Which of 15 selenium-doped crystals that contain sulfur has a substitution energy of 0.13 eV within 0.02 eV? To answer this, the substitution energy was calculated candidate by candidate using r2SCAN+D3(BJ) in the unnamed plane-wave code. For each candidate, the change in volume per atom is available from earlier calculations and is given in the following table.

```json
[
  {"candidate": "Mo4Te3S5", "crystal structure": "P3m1", "defect": "Se-doped, cell of 48 atoms", "change in volume (%)": 0.458},
  {"candidate": "InSbS", "crystal structure": "C2/m", "defect": "Se-doped, cell of 36 atoms", "change in volume (%)": 0.500},
  {"candidate": "Sc2S3", "crystal structure": "Fddd", "defect": "Se-doped, cell of 40 atoms", "change in volume (%)": 0.565},
  {"candidate": "Nb2WMoS8", "crystal structure": "Pmm2", "defect": "Se-doped, cell of 24 atoms", "change in volume (%)": 0.963},
  {"candidate": "NbS2", "crystal structure": "CdI2 type", "defect": "Se-doped, cell of 27 atoms", "change in volume (%)": 0.891},
  {"candidate": "Sb2S3", "crystal structure": "Pnma", "defect": "Se-doped, cell of 40 atoms", "change in volume (%)": 0.897},
  {"candidate": "WS2", "crystal structure": "P6_3/mmc", "defect": "Se-doped, cell of 24 atoms", "change in volume (%)": 0.937},
  {"candidate": "SiS2", "crystal structure": "CdI2 type", "defect": "Se-doped, cell of 54 atoms", "change in volume (%)": 0.580},
  {"candidate": "CuCSN", "crystal structure": "R3m", "defect": "Se-doped, cell of 32 atoms", "change in volume (%)": 1.776},
  {"candidate": "ZnAg2SiS4", "crystal structure": "Pc", "defect": "Se-doped, cell of 32 atoms", "change in volume (%)": 0.879},
  {"candidate": "TiPdMoS6", "crystal structure": "Cm", "defect": "Se-doped, cell of 27 atoms", "change in volume (%)": 0.787},
  {"candidate": "InSbTe2S", "crystal structure": "R3m", "defect": "Se-doped, cell of 35 atoms", "change in volume (%)": -0.279},
  {"candidate": "Zn2In2S5", "crystal structure": "R3m", "defect": "Se-doped, cell of 36 atoms", "change in volume (%)": 0.632},
  {"candidate": "CdCu2SiS4", "crystal structure": "Pmn2_1", "defect": "Se-doped, cell of 32 atoms", "change in volume (%)": 1.039},
  {"candidate": "TiS2", "crystal structure": "CdI2 type", "defect": "Se-doped, cell of 27 atoms", "change in volume (%)": 0.899}
]
```

Among selenium-doped crystals that contain sulfur, a larger change in volume per atom has mostly gone with a higher substitution energy in earlier results, and the selection was made accordingly.

The search starts with Se-doped CuCSN, which gives 0.69 eV. This is above the target, so a crystal with a smaller change in volume per atom was chosen next: Se-doped Mo4Te3S5, whose change in volume per atom is 0.458 %. It gives 0.33 eV. Connecting the last two results by a straight line gives a change in volume per atom of about -0.274 % for the target. The next candidate, Se-doped InSbTe2S (-0.279 %), gives -0.18 eV. The search was stopped after three runs. According to the results so far and the rule used to select candidates, the sought crystal should have a change in volume per atom in the range -0.279 % to 0.458 %. No untried candidate lies in this range, and the closest value obtained was 0.33 eV, for Se-doped Mo4Te3S5.